We want the biaxial strain in the (0001) plane that brings the strain normal to the plane of ScAlO3 (R3c) to -0.651 %, give or take 0.100 %. Calculations with PET-OMat-S, run in UPET, are used to find it. Runs can only be done at -1.6, -0.8, +0.8 and +1.6 %. Nothing in between is available.

A first calculation at -1.6 % comes out at 1.175 %.

Because a crystal that is stretched in a plane usually gets thinner across it, and the current value is too high, +0.8 % is the setting to try next. It gives -0.609 %. Inside the tolerance, so no further runs are needed. Two runs in all.